Finding the biaxial strain in the (001) plane that gives Si3Ge3N8 (Pm) a chosen mean nearest-neighbour distance

This section searches for the biaxial strain in the (001) plane that brings the mean nearest-neighbour distance of Si3Ge3N8 (Pm) to 1.7565 Å, to within 0.0009 Å, using r2SCAN calculations in VASP 6.6.1. The choice is limited to -1.5, -0.75, 0, +0.75 and +1.5 %, since these are the only settings at which runs can be made.

Starting at 0 %, the calculation gives 1.7654 Å.

It is known that stretching a crystal usually moves its atoms apart. As the value obtained so far is too high, the search moves to −0.75 %, and the result there is 1.7612 Å.

A straight line through the last two runs reaches the target at about −1.59 %. The nearest available setting is −1.5 %, which gives 1.7569 Å.

Since this falls within the tolerance, the search is complete after three runs.

All runs from the preceding steps appear in the table below, kept in the order in which they were made.

```
strain (%)  mean nearest-neighbour distance (Å)
0                                        1.7654
−0.75                                    1.7612
−1.5                                     1.7569
```